Of 12 crystals of space group P3m1, one is sought whose band gap is 1.8 eV, within 0.1 eV. Runs use GLLB-SC in GPAW, one candidate after another. Geometries come from an earlier relaxation with PBEsol.

Below are the candidates and their already known mean atomic mass.

<table>
<tr><th>candidate</th><th>mean atomic mass (u)</th></tr>
<tr><td>CaZnO2</td><td>34.4</td></tr>
<tr><td>ZnCd3Se4</td><td>89.8</td></tr>
<tr><td>AlGaB2N4</td><td>21.8</td></tr>
<tr><td>Al2Ga3InN6</td><td>38.5</td></tr>
<tr><td>MgZn5Te3S3</td><td>69.2</td></tr>
<tr><td>Al4GaInN6</td><td>31.4</td></tr>
<tr><td>BeCdTeSe</td><td>82.0</td></tr>
<tr><td>MgZn5Te2S4</td><td>61.2</td></tr>
<tr><td>AlGa5N6</td><td>38.3</td></tr>
<tr><td>Be5CdSe6</td><td>52.6</td></tr>
<tr><td>YSc2Ga3N6</td><td>39.3</td></tr>
<tr><td>YCuTe2</td><td>101.9</td></tr>
</table>

Earlier results suggest a rule for crystals of space group P3m1. Those with a higher mean atomic mass mostly show a smaller band gap, and the next candidate is picked accordingly.

The first candidate is AlGaB2N4, with a band gap of 4.4 eV. Above the target, so the search moves to a higher mean atomic mass. BeCdTeSe, with 82.0 u, gives 2.2 eV. A straight line through the last two results puts the target at a mean atomic mass of about 92.9 u. Of those left, ZnCd3Se4 comes nearest (89.8 u) and gives 1.5 eV. The search ended without a match. The results so far and the rule guiding the search put the mean atomic mass of the wanted crystal between 82.0 u and 89.8 u. No untried candidate falls in that range. The closest result was that of ZnCd3Se4, at 1.5 eV.